We want to find the biaxial strain in the (001) plane at which ZrHf2TiO8 (Pmm2) has a minimum direct gap of 3.502 eV, give or take 0.006 eV. The runs use PBE in Quantum ESPRESSO. You can choose from -2, -1, 0, +1 and +2 %. Other settings cannot be run.

We start at -1 % and get 3.598 eV.

That is too high, and one run does not tell us which way to go, so we try +1 % next. It gives 3.536 eV.

From the last two runs, a linear estimate lands at about +2.1 %. The closest setting we have is +2 %. There the value is 3.506 eV.

This meets the target within the tolerance. The search took three runs in total.